Which of 10 crystals that contain lead has a shear modulus of 28.3 GPa, to within 0.7 GPa? To find out, the shear modulus is calculated for one candidate at a time with PET-OMat-S in UPET.

The table that follows sets out the mean nearest-neighbour distance for each candidate, taken from earlier calculations.

\begin{tabular}{lrr}
\hline
candidate & structure & mean nearest-neighbour distance (Å) \\
\hline
Fe3Co3Pb2C2 & P-4m2 & 2.1102 \\
Pd5Pb3 & Pbam & 2.7861 \\
Si2Pb & P3m1 & 2.5292 \\
Pb5Se3S2 & R-3m & 3.0581 \\
WMoPb2O8 & I-4 & 1.9471 \\
CdPb2Te2Se & P-3m1 & 3.0962 \\
GePb4C3 & P-4m2 & 2.4011 \\
GeSnPb2 & P3m1 & 2.8065 \\
Ge7Pb & Pmm2 & 2.5354 \\
Pb4TeSe2S & P4/mmm & 3.0472 \\
\hline
\end{tabular}

The choice is guided by what earlier results show for crystals that contain lead: those with a larger mean nearest-neighbour distance mostly have a lower shear modulus.

The first candidate is GePb4C3, with a shear modulus of 30.1 GPa. The last result is too high. Going to a larger mean nearest-neighbour distance means Si2Pb, with 2.5292 Å, and its result is 28.3 GPa. This crystal is the one the search set out to find.